Which share of Al replaced by In brings the density of states near the Fermi level of YAl3 (Cu3Au type) to 0.422 states/eV per atom, within 0.003 states/eV per atom? Calculations with PBE, done in the unnamed code, settle this. The choice of setting is limited to 0, 16.7, 66.7, 83.3 and 100 %.

The search starts at 66.7 %. The result is 0.416 states/eV per atom. Below the target. One point gives no direction. Second run at 100 %: 0.431 states/eV per atom.

From the last two runs, a straight line puts the target at about 80 %. At 83.3 %, the closest setting, the run gives 0.424 states/eV per atom. This is close enough. The search stops.